A worked search: volume per atom across crystals of three elements

We have 13 crystals of three elements and want one whose volume per atom is 28.649 Å³, give or take 0.700 Å³. The volume per atom is calculated with SevenNet 0.13.0 at the SevenNet-0+D3(BJ) level, one crystal at a time.

Before we start, here is the mean atomic mass of each candidate, which is known in advance.

```
candidate  structure  mean atomic mass (u)
In8As3P5          Pm                 81.14
W4Te3Se5          Cm                126.08
Ga2CdO4       spinel                 45.12
CaWS4         I4_1/a                 58.69
CaCO3           Pnma                 20.02
SiGeO4         P-6m2                 27.45
Sb2TeSe2         R3m                105.81
Y2InN3          Immm                 55.78
In2HgTe4         I-4                134.38
TaGaO4          P2/c                 52.44
GeSn2Se6       P-31m                 87.10
NaRhO2          R-3m                 39.47
Li2Ge2O5        Ccc2                 26.57
```

For crystals of three elements, earlier results suggest that the volume per atom is mostly larger where the mean atomic mass is higher. This is our guide in choosing the next candidate.

1. We begin with In8As3P5, which gives a volume per atom of 26.358 Å³.
2. Too low. Following the rule of thumb, we move to a higher mean atomic mass and try GeSn2Se6 (87.10 u), which gives 25.321 Å³.
3. Against the rule of thumb, GeSn2Se6 takes us further from the target. This shows that mean atomic mass is not the only thing that matters, but we continue. Since the value is too low, we look for a higher mean atomic mass. Sb2TeSe2 has 105.81 u, and its result is 28.175 Å³.

That falls within the tolerance, so the search among the crystals is complete.